The electron affinity of 10 films that contain iodine is not yet known. One with 3.592 eV, within 0.100 eV, is wanted. They are calculated one at a time with SCAN in VASP. The geometries come from an earlier relaxation with PBEsol. Earlier calculations provide the band gap of every candidate. The table shows them.

| candidate | crystal structure | film | band gap (eV) |
|---|---|---|---|
| KIO3(010) | P2_1/m | 12.7 Å | 3.735 |
| Mg3H2I2Cl2(100) | – | 7 Å, I at the surface | 2.867 |
| Cd2P3I(001) | C2/c | 7.4 Å | 0.339 |
| CsI(110) | rock salt | 5.4 Å | 4.494 |
| Mg2AsI(11-20) | P3m1 | 8.2 Å | 1.696 |
| KI(001) | rock salt | 10.5 Å | 4.710 |
| Na4H2ICl(11-20) | – | 7 Å, I at the surface | 3.882 |
| LiIO3(10-10) | P6_3 | 4.7 Å | 4.798 |
| Cs2ZrI6(111) | Fm-3m | 6.7 Å | 2.318 |
| InI(001) | Cmcm | 14.1 Å | 1.855 |

The candidates are films that contain iodine. In earlier results for such crystals, a larger band gap mostly went with a smaller electron affinity. This rule guides the search.

The search starts with LiIO3(10-10), whose electron affinity is 1.732 eV. The value is too low. So the next pick is Cs2ZrI6(111), whose band gap is smaller, at 2.318 eV. It gives 3.641 eV. This crystal matches the target. The search ends after two runs.